Finding the share of Ge replaced by Pb that gives GeSe (single layer) a chosen lattice parameter a

The question here is at which share of Ge replaced by Pb the lattice parameter a of GeSe (single layer) reaches 3.985 Å, within 0.020 Å. I answered it with vdW-DF-cx calculations in SIESTA. We were limited to runs at 0, 25, 62.5 and 75 %.

The first calculation is at 25 %. The result is 4.085 Å. The result is above the target. With only one run, the direction is not yet known. A second run at 62.5 % gives 4.242 Å. A straight line through the last two runs reaches the target at about 1 %. The nearest available setting is 0 %. It gives 3.993 Å. This is within the tolerance. The search is complete.

Here are all the runs in the order they were carried out.

```
share replaced (%),a (Å)
25,4.085
62.5,4.242
0,3.993
```